## Screening crystals that contain aluminium by their effective hole mass

We wish to identify which of 10 crystals that contain aluminium comes within 0.04 mₑ of an effective hole mass of 1.11 mₑ. Each candidate is calculated separately in GPAW 26.7.0 with LDA. Before these calculations were made, the structures were relaxed with PBEsol.

For each candidate, the minimum direct gap is known from earlier calculations and is shown below.

```
candidate	structure	minimum direct gap (eV)
AlGa2In3P6	C2	1.10
ScAlO3	R3c	4.76
Al6TeO12	R-3	3.36
Al4As3P	Pc	1.32
AlInCu2Te4	I-4	0.43
NaAlCd2Te4	I-42m	1.03
GaAlP2	R3m	1.76
GaAlP2	P-4m2	1.51
Ga3AlAs4	P3m1	0.55
LiAlCd2Te4	I-42m	1.43
```

Among crystals that contain aluminium, a larger minimum direct gap has mostly gone together with a larger effective hole mass in earlier results. This helps us decide which candidate to try next.

The first candidate is AlInCu2Te4, with a calculated effective hole mass of 0.13 mₑ.

We are below the target, so we look for a larger minimum direct gap. The choice falls on ScAlO3, with 4.76 eV, which gives 1.10 mₑ.

With this result we have found the crystal we were looking for, and no further candidates need to be examined.